## Screening crystals that contain tellurium by minimum direct gap

We look among 13 crystals that contain tellurium for one whose minimum direct gap is 1.58 eV, to within 0.05 eV. Each candidate is calculated separately with PBEsol in GPAW. For each candidate we already have the mean atomic mass:

| candidate | structure | mean atomic mass (u) |
|---|---|---|
| Zn6TeSe3S2 | C2 | 68.4 |
| Ge2TeS | R3m | 76.2 |
| ZrTeO4 | Cmmm | 47.1 |
| La8Te3Se3N4 | Pm | 99.3 |
| Mg2Zn3HgTe6 | P3m1 | 100.9 |
| LiY3TeSeS3 | P-6 | 64.0 |
| Mg2Hg2Te3S | Pmm2 | 108.1 |
| Rb2TeBr3Cl3 | R3m | 71.6 |
| Mg2Zn2Te3S | Pm | 74.3 |
| NaBiTe2 | R3m | 121.8 |
| SnPbTe2 | R-3m | 145.3 |
| Ga2TeSe2 | P1 | 85.0 |
| BaBeTe2 | P3m1 | 100.4 |

Earlier results on crystals that contain tellurium link the two properties. Where the mean atomic mass is higher, the minimum direct gap is mostly smaller, and this guides which candidate to try. We start with Mg2Zn2Te3S, which gives 0.53 eV. Too low, so we go to a lower mean atomic mass: ZrTeO4 (47.1 u), which gives 1.66 eV. The result is above the target, so we move to a higher mean atomic mass. LiY3TeSeS3 has 64.0 u and gives 1.57 eV. That fits, so the search stops with this crystal after three runs.